## Search over number of layers for a chosen minimum direct gap of MgBr2 (CdI2 type)

The task is to find the number of layers at which the minimum direct gap of MgBr2 (CdI2 type) reaches 4.87 eV, within 0.02 eV. Calculations with PBE+D3 in SIESTA answer this. Calculations are available only at 1, 2, 3 and 4 layers.

The first run is at 4 layers. It gives 4.66 eV. The first run used an extreme setting. Its value was too low. Only settings on one side remain. The next run uses 3 layers. It gives 4.78 eV.

The last step brought the value closer but not close enough. The search continues to 2 layers. The result is 4.88 eV. This value is close enough to the target. The search is complete.